### Finding the pressure that gives MgZnSeS (P3m1) its wanted volume per atom

The task: find the pressure that gives MgZnSeS (P3m1) a volume per atom of 20.7 Å³, within 0.1 Å³. We use PBEsol in VASP 6.6.1. Only the settings 0, 1.5, 3 and 6 GPa are available for a run, and the search stays within them.

A first run at 0 GPa returns 22.5 Å³. At this point the value is too high. The next run uses 1.5 GPa, because pressure lowers the volume per atom, and it gives 21.9 Å³.

The last step goes the right way but not far enough, so we move on to 3 GPa. It gives 21.5 Å³. A straight line through the last two runs reaches the target at about 6.0 GPa. The nearest available setting is 6 GPa, and it gives 20.7 Å³. This meets the target of 20.7 Å³ within the tolerance, after four runs in total.